Goal of this workflow: a density of 4.307 g/cm³ (within 0.010 g/cm³) for Mg2ZnCdS4 (P4mm), reached by adjusting the pressure. Each run is a PET-OMAD-S calculation in UPET. Only the following settings are available for runs: 0, 1.5, 3 and 4.5 GPa.

At 0 GPa, the first calculation comes out at 4.161 g/cm³. The current result is too low. It is known that pressure raises the density, so the search continues with 1.5 GPa. This gives 4.237 g/cm³. A straight line through the last two runs reaches the target at about 2.9 GPa. The nearest available setting is 3 GPa, which gives 4.309 g/cm³. That is close enough to 4.307 g/cm³, and the search ends after three runs.